# Search among crystals that contain cadmium for a given minimum optical phonon frequency

Among 9 crystals that contain cadmium, one with a minimum optical phonon frequency of 18.54 cm⁻¹, within 0.80 cm⁻¹, is sought. The minimum optical phonon frequency is obtained with PET-OMAD-S+D3(BJ) in UPET, one candidate per run.

The following values of the mean nearest-neighbour distance come from earlier calculations on the candidates.

| candidate | mean nearest-neighbour distance (Å) |
|---|---|
| ZnCdTe2 (P3m1) | 2.649 |
| CdSiAs2 (I-42d) | 2.409 |
| MgCd5Te6 (P3m1) | 2.770 |
| CdCu2SiTe4 (I-42m) | 2.552 |
| Zn5CdTe3Se3 (P3m1) | 2.494 |
| Mg4CdS5 (I-4m2) | 2.429 |
| Cd6SeS5 (P-4m2) | 2.510 |
| ZnCd3Se4 (P2_1) | 2.508 |
| MgCd5Se6 (P3m1) | 2.590 |

The candidates are crystals that contain cadmium. For such crystals that contain cadmium, earlier results link a larger mean nearest-neighbour distance with a lower minimum optical phonon frequency in most cases. The choice relies on this link.

The first candidate is Cd6SeS5, with a minimum optical phonon frequency of 30.39 cm⁻¹. Above target. Next is MgCd5Se6, chosen for its larger mean nearest-neighbour distance (2.590 Å), with the result 19.03 cm⁻¹. With this result the target of 18.54 cm⁻¹ is met, and the search stops after two runs.